Sought: the biaxial strain in the (110) plane that brings the electronic permittivity of ZrO2 (P4_2/nmc) to 5.59, within 0.01. Each run uses PBE in VASP 6.6.1. The available settings are -3.6, -2.4, -1.2 and 0 %. No other setting can be run.

The first run, at 0 %, gives 5.49. Since the first run already used an end setting and fell short, the remaining candidates all lie on one side of it. Of these, -2.4 % was tried next and gave 5.55. By a straight line through the last two runs, the target lies at about -4.0 %. Taking the nearest setting, -3.6 %, the result is 5.59. Since the result is within the tolerance, the search ends.